### The strain along [100] under uniaxial stress at which La2ScAlO6 (I4/m) reaches a target density

We ask at which strain along [100] under uniaxial stress the density of La2ScAlO6 (I4/m) reaches 6.215 g/cm³, within 0.005 g/cm³. We answer this with PBEsol calculations in VASP 6.6.1. Calculations are available only at -1, 0, +1 and +2 %.

At 0 %, the first calculation yields 6.246 g/cm³. The current result is too high. It is known that stretching a crystal usually lowers its density. This points to +2 %, which yields 6.181 g/cm³. We draw a straight line through the last two results. It reaches the target at about +1.0 %. At +1 %, the nearest option, we obtain 6.214 g/cm³. The target, 6.215 g/cm³, is thus met within the tolerance. In total the search took three runs.